At which biaxial strain in its plane does the minimum direct gap of CdPb3O4 (single layer) reach 1.56 eV, within 0.01 eV? Calculations with rev-vdW-DF2 in VASP 6.6.1 answer this. Only the values 0, +0.8, +1.6 and +2.4 % can be sampled in the calculations.

The first run, at 0 %, gives 1.71 eV.

Run one used the outermost setting, and the value came out too high. The remaining settings are all on one side. The search moved to +1.6 %. This run gave 1.56 eV.

The result is within the tolerance, so the search stops. In total we made two runs.